Let me now determine at which pressure the Drude plasma energy of NbC (rock salt) equals 7.77 eV to within 0.01 eV. I calculate it with r2SCAN, running the unnamed code. For this question I work with the settings 0, 1.5, 3 and 6 GPa only, because those are the ones at which a run can be done.

Starting at 0 GPa, I find 7.67 eV. My first run used a setting at one end of the range, and the value came out too low. That leaves settings on one side only, so I try 1.5 GPa next, which gives 7.69 eV. If the value changed linearly, the target would be reached at about 7.5 GPa. The closest available setting is 6 GPa. It gives 7.78 eV. At 6 GPa, with 7.78 eV, the target of 7.77 eV is met after three runs.

I collect every run from the steps above in the following table, in the order in which they were made.

| pressure (GPa) | Drude plasma energy (eV) |
|---|---|
| 0 | 7.67 |
| 1.5 | 7.69 |
| 6 | 7.78 |